### Finding the biaxial strain in the (001) plane that gives NbO2 (I4_1/amd) the wanted strain normal to the plane

At what biaxial strain in the (001) plane does NbO2 (I4_1/amd) reach a strain normal to the plane of 1.038 %, within 0.100 %? To find out, I run calculations with PBEsol in VASP 6.6.1. Runs are possible only at the following settings: -3, -1.5, +1.5 and +3 %.

First run: at +1.5 %, the value is −0.472 %. So far the result is too low. It is known that a crystal that is stretched in a plane usually gets thinner across it. That points to −3 % as the next setting, and it gives 0.987 %. With this result inside the tolerance, the search is complete after two runs.